# Finding a wanted shear modulus among crystals of space group Cmmm

I sought, among 8 crystals of space group Cmmm, a crystal with a shear modulus of 28.88 GPa within 3.00 GPa. The shear modulus was computed with PET-MAD-S 1.6 in UPET 0.3.1, one candidate at a time. I begin with the volume per atom of the candidates, known from earlier calculations and given in the table below.

```
candidate  volume per atom (Å³)
Cd2SnF6                  14.007
Cs3RbF4                  25.996
Mg6Te5Se                 25.447
TaWMo4                   16.130
ZrTiSi2                  16.291
TiSiO4                    9.072
TiTaAl6                  15.595
TiAl6W                   15.118
```

For crystals of space group Cmmm, previous results indicate that the shear modulus is mostly lower when the volume per atom is larger. This tells me which candidate to take next. I began with ZrTiSi2, for which the shear modulus comes out as 40.62 GPa. As the value is too high, I went on to Mg6Te5Se, whose volume per atom of 25.447 Å³ is larger. The calculation gives 31.28 GPa. With this, I have found the crystal sought. The search took two runs.